The question here is at which pressure the electron mean free path at 300 K of ScB2 (P6/mmm) reaches 13.48 nm, within 0.06 nm, and calculations with r2SCAN in the unnamed plane-wave code are used to answer it. Only the settings 0, 1.5, 3 and 6 GPa are open to calculation, which means that the value in question has to be located within this fixed set.

The first run, at 3 GPa, gives 14.04 nm.

As the result is too high and one run is not enough to tell the direction, we try 0 GPa next, which gives 13.44 nm.

The value is within the tolerance, so the search stops at this point.

The setting that gives exactly 13.48 nm lies, by interpolation between the runs, at about 0.20 GPa.